Among 17 crystals that contain lithium, one with an elastic constant C13 of 82 GPa, within 3 GPa, was searched for by calculating candidates one by one with PET-OMat-S in UPET. The volume per atom of each candidate, known from earlier calculations, is listed in the following table.

| candidate | structure | volume per atom (Å³) |
|---|---|---|
| LiScC2 | P4/nmm | 10.79 |
| LiTaO3 | R3c | 10.83 |
| Li2WSnS6 | R3 | 22.19 |
| LiPdPt6 | P4/mmm | 15.00 |
| Li2CdSiGe2 | R3m | 19.38 |
| Li2TiZnO4 | P-6m2 | 10.80 |
| Li2Zn | P6/mmm | 15.25 |
| LiGaSe2 | I-42d | 24.05 |
| LiAlSe2 | R3m | 23.71 |
| Li2InPTe | P4/mmm | 21.95 |
| Li2InPb | P6_3/mmc | 25.61 |
| CaLi4MgSi2 | R3m | 18.94 |
| LiAl2HgPd4 | R-3m | 15.38 |
| Li12ReMoN8 | P-4m2 | 9.91 |
| Li4CuAuSb2 | R3m | 16.97 |
| Li2CrCoP2 | P-4m2 | 13.85 |
| Li6CoSn2 | P-62m | 17.87 |

Earlier results for crystals that contain lithium show that those with a larger volume per atom mostly have a lower elastic constant C13, and this trend guided the choice of candidates.

1. We began with Li2CdSiGe2, whose elastic constant C13 comes out as 24 GPa.
2. The result falls short of the target. Moving to a smaller volume per atom, we calculated LiTaO3 (10.83 Å³) and obtained 81 GPa.

Accordingly, this is the crystal being sought, found after two runs.